Finding a crystal with a set bulk modulus among crystals of three elements

Among 15 crystals of three elements, one with a bulk modulus of 127.9 GPa is sought. The tolerance is 10.0 GPa. Candidates are calculated one after another with PET-OMat-S in UPET 0.3.1. For each candidate, the volume per atom is already known from previous calculations. The table collects these values.

| candidate | volume per atom (Å³) |
|---|---|
| Nb5C2N3 (P-6m2) | 11.379 |
| Nb4VN5 (P-6m2) | 10.645 |
| K4CuP2 (R-3m) | 34.016 |
| Al6AsP5 (Pmm2) | 21.295 |
| Ru2W3Si10 (C2/m) | 13.552 |
| Hg8SeS7 (P3m1) | 27.453 |
| W3MoN4 (Pmn2_1) | 10.307 |
| Nb2CoCu (Pm) | 14.667 |
| Sc5GaN6 (C2/m) | 11.285 |
| ZrWTe8 (P422) | 30.356 |
| GaCd3N (Pm-3m) | 20.198 |
| Al4NiRu3 (Im-3m) | 13.185 |
| VZn2Au (P4/mmm) | 15.100 |
| Ti3TaC4 (P-43m) | 13.513 |
| Al3NiCu3 (Cm) | 12.716 |

The choice of candidates is guided by earlier results. For crystals of three elements, those with a larger volume per atom mostly have a lower bulk modulus.

The first run is for GaCd3N. It gives 64.1 GPa.

This is below the target. The next crystal is VZn2Au, whose volume per atom of 15.100 Å³ is smaller. It gives 124.6 GPa.

The tolerance is met. The search ends after two runs.